For TiO (P-62m), the task is to tune the share of Ti replaced by Zr until the volume per atom is 10.61 Å³ to within 0.10 Å³. The calculations were done with MACE-MPA-0 in MACE. The calculations can only be done at 0, 16.7, 50, 83.3 and 100 %. Any answer has to come from that set.

The first setting tried is 83.3 %, which gives 12.62 Å³. Too high. With only one point it isn't clear which way to move, so I tried 16.7 % next and got 10.62 Å³. 16.7 % does it, with 10.62 Å³. The target of 10.61 Å³ was reached in two runs.